The volume per atom of FeS2 (Pnnm) is to be brought to 13.75 Å³, within 0.06 Å³, by varying the biaxial strain in the (001) plane. Each run is a PBE calculation in VASP. The accessible settings are limited to -1.5, 0, +1.5 and +3 %.

The search starts at 0 %, which gives 13.56 Å³.

+1.5 % is chosen next, because the value is too low and stretching a crystal usually gives it more volume. It gives 13.87 Å³. The target 13.75 Å³ lies between the results of the neighbouring settings 0 % and +1.5 %, yet both miss the tolerance. Closest: +1.5 %, giving 13.87 Å³. Linear interpolation puts the target at about +0.9 %.